This search concerns MgO (P6_3/mmc). We want its lattice parameter c to come to 4.21 Å, within 0.01 Å, by choosing the pressure. Each setting is calculated with rigid-ion Morse in LAMMPS. The calculations can be done only at 0, 4, 8, 12 and 16 GPa.

We begin with 12 GPa. This gives 4.15 Å. The result so far is too low. We know that pressure usually shortens the lattice parameters. So the next run uses 8 GPa. It gives 4.18 Å.

By a straight line through the last two points, the target lies at about 4.0 GPa. We run at 4 GPa, the nearest setting. This gives 4.21 Å. The result agrees with 4.21 Å within the tolerance. The search ends after three runs.